Which thickness of a film with (001) faces gives the wanted mean nearest-neighbour distance for Mo (bcc)

At which thickness of a film with (001) faces does the mean nearest-neighbour distance of Mo (bcc) equal 2.651 Å, within 0.003 Å? Calculations with PBE in VASP settle it. Settings are fixed in advance. They are 6.3, 9.5, 12.6 and 15.8 Å, and runs are possible at these only.

At 6.3 Å, the first calculation gives 2.608 Å. Run one sat at the edge of the available settings. It came out too low. The remaining candidates all lie on one side. Next is 12.6 Å. Its value is 2.661 Å. The target lies between the results at 6.3 Å and 12.6 Å. The next run is at 9.5 Å, between them. It gives 2.649 Å. This is within the tolerance. The search ends.